Using the unnamed code at the PBE level, I search 11 antimony-doped crystals for a substitution energy of 2.0 eV, with a tolerance of 0.1 eV, calculating one candidate at a time. The change in volume per atom of each candidate is known from earlier calculations and is listed in the table below.

| candidate | crystal structure | defect | change in volume (%) |
|---|---|---|---|
| SiSn | Pmma | Sb-doped, cell of 32 atoms | 0.31 |
| GaP | zinc blende | Sb-doped, cell of 54 atoms | 1.41 |
| Ge2Sn3C | P3m1 | Sb-doped, cell of 24 atoms | 0.78 |
| Al2Ga2AsPN2 | P2 | Sb-doped, cell of 32 atoms | 2.47 |
| GeSn2C | P-4m2 | Sb-doped, cell of 32 atoms | 1.92 |
| GeSn | R-3m | Sb-doped, cell of 28 atoms | 0.52 |
| Si3Ge5Sn2 | R3m | Sb-doped, cell of 30 atoms | 0.50 |
| Sn4As3P | Pm-3m | Sb-doped, cell of 32 atoms | 0.14 |
| Rb5CuSe3 | P-62m | Sb-doped, cell of 27 atoms | 2.63 |
| Cd2TeSe | R3m | Sb-doped, −1.2% biaxial strain in the (0001) plane, cell of 28 atoms | 0.41 |
| LiRh2Si2 | P4/mbm | Sb-doped, cell of 30 atoms | 2.93 |

Since earlier results for antimony-doped crystals mostly pair a larger change in volume per atom with a higher substitution energy, I use the change in volume per atom to pick which candidate to try. Sb-doped GeSn is calculated first and gives 0.0 eV. The result falls short of the target. I therefore choose Sb-doped LiRh2Si2, whose change in volume per atom is larger at 2.93 %, and obtain 2.0 eV. This crystal matches the target of 2.0 eV within the tolerance, so it is the one I was looking for. The search took two runs.